We look for the share of Ga replaced by In at which GaSb (zinc blende) has an entropy at 298 K of 38.67 J/(K·mol of atoms), within 0.30 J/(K·mol of atoms). All runs use PBEsol in VASP 6.6.1. Calculations can be run at 0, 25, 50, 75 and 100 % and at no other settings.

The first run, at 75 %, gives 43.10 J/(K·mol of atoms). The value is too high. With one run the direction is unknown, so we try 50 %, which gives 41.73 J/(K·mol of atoms). Still short of the target after a step in the right direction. The next run, at 25 %, gives 40.26 J/(K·mol of atoms). The step helped but fell short, so we go further, to 0 %, which gives 38.66 J/(K·mol of atoms). The result meets the target of 38.67 J/(K·mol of atoms) within tolerance, and the search is complete. By interpolation, the value would be exactly 38.67 J/(K·mol of atoms) at about 0.2 %.